We asked at which biaxial strain in its plane the band gap of In6Se5S (single layer) reaches 2.14 eV, to within 0.03 eV, and answered this with r2SCAN calculations in VASP. Only the settings -1, 0, +1 and +2 % are accessible in these calculations.

We started at 0 %, which gives 1.98 eV. This lies below the target. To learn in which direction the value changes, a second run was made at +2 %, giving 1.61 eV. A straight line through the last two runs reaches the target at about -0.9 %. The nearest available setting is -1 %, which gives 2.16 eV. This value is close enough to the target of 2.14 eV, and no further runs are needed.